To locate the shear strain between [110] and [001] giving a mean nearest-neighbour distance of 1.933 Å (within 0.001 Å) for TiO2 (P4_2/mnm), a series of rigid-ion Morse calculations was run in LAMMPS 22 Jul 2025. The grid of settings comprised 0, +1.8, +3.6 and +5.4 % only.

The search began at +1.8 %, where the value was 1.953 Å. The result exceeded the target. With only one point available, the direction of change was unknown, and a further run at 0 % gave 1.956 Å. The direction was therefore reversed, and the run at +3.6 % gave 1.943 Å. According to a linear estimate based on the last two runs, the target lay at about +6.4 %. The next run was therefore made at +5.4 %, giving 1.933 Å. With this result inside the tolerance, the search ended.